This search looks through 9 crystals of space group R3m that contain sulfur for a formation energy of -0.94 eV/atom, within 0.02 eV/atom. I ran rVV10 calculations in VASP 6.6.1 for one candidate after another. Below, each candidate is shown with its mean atomic mass, known in advance.

```
candidate,mean atomic mass (u)
ScGeSbS4,52.5
GeSnBi2Sb2S8,79.2
ScGaGeS4,45.1
GeSb2S4,63.5
Ge4PbTe4S,104.0
GeBiSbS4,75.9
SnBiSbS4,82.5
Ge4SeS3,58.2
InGeSbS4,62.5
```

Among crystals of space group R3m that contain sulfur, earlier results indicate that a higher mean atomic mass usually comes with a higher formation energy. This tells me which candidate to try. My first calculation was for GeSb2S4. It gave -0.34 eV/atom. Since the value exceeds the target, I took ScGaGeS4, whose mean atomic mass is lower at 45.1 u. The result was -1.03 eV/atom. From a straight line through the last two results, the target lies at a mean atomic mass of about 47.5 u. The run for ScGeSbS4, the nearest remaining candidate at 52.5 u, gave -0.94 eV/atom. This crystal is the one I was looking for.